Which of 10 lead-doped crystals has a change in volume per atom of 1.855 %, within 0.060 %? The change in volume per atom is calculated with PBEsol in the unnamed plane-wave code, one candidate at a time.

From earlier calculations, the candidates have the following values of distance to the site's neighbours.

| candidate | crystal structure | defect | mean distance to neighbours (Å) |
|---|---|---|---|
| Zn2AlCuS4 | I-42m | Pb-doped, cell of 40 atoms | 2.650 |
| Nb3Sn | Pm-3n | Pb-doped, cell of 32 atoms | 2.973 |
| Pt2WMo | Pmm2 | Pb-doped, cell of 32 atoms | 2.849 |
| WMo2 | C2/m | Pb-doped, cell of 36 atoms | 2.812 |
| AlGa2In3As3P3 | Cm | Pb-doped, cell of 48 atoms | 2.735 |
| Si4GeSnC4 | I-4 | Pb-doped, cell of 40 atoms | 2.437 |
| GaInTe2 | R-3m | Pb-doped, cell of 52 atoms | 3.134 |
| Ba2SnO4 | I4/mmm | Pb-doped, cell of 35 atoms | 2.155 |
| YPt2Ge2 | Cmme | Pb-doped, cell of 30 atoms | 2.742 |
| GdSb | rock salt | Pb-doped, cell of 32 atoms | 3.112 |

Previous calculations on lead-doped crystals show a tendency for the change in volume per atom to be smaller when the distance to the site's neighbours is larger, and this informs the selection.

For the first candidate, Pb-doped GaInTe2, the change in volume per atom is found to be 0.585 %. The result falls short of the target, so the search turns to a smaller distance to the site's neighbours. With Pb-doped Zn2AlCuS4, whose distance to the site's neighbours is 2.650 Å, the value is 2.662 %. The last two results, joined by a straight line, point to a distance to the site's neighbours near 2.838 Å. The closest remaining candidate, Pb-doped Pt2WMo (2.849 Å), gives 1.554 %. A linear estimate places the target at a distance to the site's neighbours of about 2.795 Å. Among the remaining candidates, Pb-doped WMo2 is nearest with 2.812 Å, and its result is 1.194 %. With Pb-doped WMo2, the value moved the wrong way, despite the guide. The distance to the site's neighbours does not account for everything, and further candidates are calculated. As the value is below the target, Pb-doped AlGa2In3As3P3 is tried next, having a smaller distance to the site's neighbours (2.735 Å). It yields 1.833 %. The crystal therefore meets the requirement, and the search stops after five runs.